### Screening crystals of space group Cmmm by minimum direct gap

The task was to find, among 11 crystals of space group Cmmm, one whose minimum direct gap was 2.377 eV within 0.100 eV. Candidates were calculated one at a time with PW91 in FLEUR. The structures had been relaxed beforehand with PBE. Below is the mean atomic mass of each candidate, which was known before the search.

| candidate | mean atomic mass (u) |
|---|---|
| SnSiO4 | 35.1 |
| W2MoO9 | 50.6 |
| Sr2I2O | 89.0 |
| LuNbO4 | 55.3 |
| La2LuTaO7 | 67.8 |
| Sc5InN6 | 35.3 |
| HfSnO4 | 60.2 |
| La2YTaO7 | 60.0 |
| YNbO4 | 41.0 |
| Ba2I2O | 108.9 |
| Ca2I2O | 70.0 |

For crystals of space group Cmmm, a higher mean atomic mass had mostly come with a larger minimum direct gap in earlier results, so the search followed that trend. The minimum direct gap of La2YTaO7, the first candidate, was 3.420 eV. The result was above the target, so SnSiO4 came next, at a lower mean atomic mass of 35.1 u. It gave 1.865 eV. A straight line through the last two results put the target at a mean atomic mass of about 43.3 u. Of those left, YNbO4 came nearest, at 41.0 u, and gave 2.442 eV. With this result the crystal was identified, and the search was complete.